**Controlling the ionisation energy of Bi2Sb4Te3Se6 (single layer) through the biaxial strain in its plane**

The aim was to find the biaxial strain in its plane at which the ionisation energy of Bi2Sb4Te3Se6 (single layer) reached 5.690 eV within 0.010 eV. This was determined from PBE calculations in VASP. The grid of settings comprised -2.4, -1.2, 0, +1.2 and +2.4 % only.

The search began at -2.4 %, where the value was 5.473 eV. The starting run was made at the end of the available range, and its value was too low. Only settings on one side were left, and -1.2 % was tried next. It gave 5.528 eV. A linear estimate from the last two runs placed the target near +2.3 %, so the next run was made at +2.4 %, the closest available setting. It gave 5.688 eV. The result met the target of 5.690 eV within the tolerance, so no further runs were made.